Screening films that contain nitrogen for a target electron affinity

Using GPAW with HSE06@PBE, the workflow calculates the electron affinity of 12 films that contain nitrogen one by one until it finds a value of 2.96 eV, within 0.09 eV. The structures used here were relaxed beforehand with PBE, a separate method from the one used for the properties.

The table below lists the band gap of each candidate, as known from earlier calculations.

| candidate | crystal structure | film | band gap (eV) |
|---|---|---|---|
| YN(110) | rock salt | 6.9 Å | 1.92 |
| LiPN2(110) | I-42d | 8.1 Å | 4.38 |
| AlGa2N3(010) | Imm2 | 9.5 Å | 3.18 |
| AlGaInN3(11-20) | P3m1 | 8.2 Å | 1.88 |
| GaAlN2(11-20) | P3m1 | 4.8 Å | 2.72 |
| AlBN2(11-20) | R3m | 7.2 Å | 3.38 |
| AlN(11-20) | wurtzite | 9.4 Å | 4.23 |
| HfNF(001) | P-1 | 15.9 Å | 3.20 |
| GeSnN2(010) | Ima2 | 3.9 Å | 1.85 |
| GaAl3N4(010) | Cm | 6.3 Å | 3.73 |
| Ge15P2N18(0001) | – | 8 Å, P at the surface | 2.09 |
| LiSiNO(100) | Pca2_1 | 10.5 Å | 5.02 |

In earlier results for films that contain nitrogen, crystals whose band gap is larger mostly have an electron affinity that is smaller, which serves as a guide for the selection.

Starting the search, LiPN2(110) is calculated first and gives 2.66 eV. Since the result lies below the target, a crystal with a smaller band gap is taken next: AlN(11-20), at 4.23 eV, which gives 2.53 eV. For AlN(11-20) the value moved away from the target, which the rule of thumb did not predict. The band gap therefore does not decide the outcome alone, and the search continues. With the last result too low, GaAl3N4(010) is chosen next for its smaller band gap of 3.73 eV. Its calculation gives 3.02 eV. This crystal is therefore the one the search was looking for, and the search ends after three runs.